## How to screen crystals of space group P3m1 that contain nitrogen for a target density

In this example, the question is which of 11 crystals of space group P3m1 that contain nitrogen has a density of 13.301 g/cm³, within 0.200 g/cm³. We calculate the density for one candidate at a time, using SCAN in VASP. The following table shows the mean atomic mass of each candidate, known in advance.

\begin{tabular}{lr}
\hline
candidate & mean atomic mass (u) \\
\hline
In6As3P2N & 82.5 \\
Al2GaN3 & 27.6 \\
EuSiN2 & 52.0 \\
EuGeN2 & 63.2 \\
EuSnN2 & 74.7 \\
TiVMoN3 & 39.5 \\
TaWN2 & 98.2 \\
NbVCN & 42.5 \\
Al2PN & 24.7 \\
AlB2PN2 & 17.9 \\
MgSiN2 & 20.1 \\
\hline
\end{tabular}

Since earlier results for crystals of space group P3m1 that contain nitrogen show that a higher mean atomic mass mostly comes with a higher density, the mean atomic mass gives us a hint about where to look. As a first try, MgSiN2 gives 3.101 g/cm³. That falls short, so the next candidate is TaWN2, with a higher mean atomic mass of 98.2 u. Its result is 13.340 g/cm³. Here we have found the crystal we wanted, after two runs.